**Setting the maximum zone-centre phonon frequency without LO shift of HfSeS (P3m1) by varying the biaxial strain in the (0001) plane**

The aim is the biaxial strain in the (0001) plane at which HfSeS (P3m1) has a maximum zone-centre phonon frequency without LO shift of 300.5 cm⁻¹, to within 0.7 cm⁻¹. Calculations use MACE-MPA-0+D3(BJ) in MACE. The choice is limited to -1, -0.5, 0, +0.5 and +1 %, since calculations are possible at these settings and at no others.

A first run at 0 % yields 307.5 cm⁻¹. The value is too high. One run gives no direction, so the next run is at +0.5 %, giving 303.8 cm⁻¹. The last two runs, joined by a straight line, point to about +0.95 %. At +1 %, the nearest available setting, the result is 300.1 cm⁻¹. This is within the tolerance. The search is complete after three runs.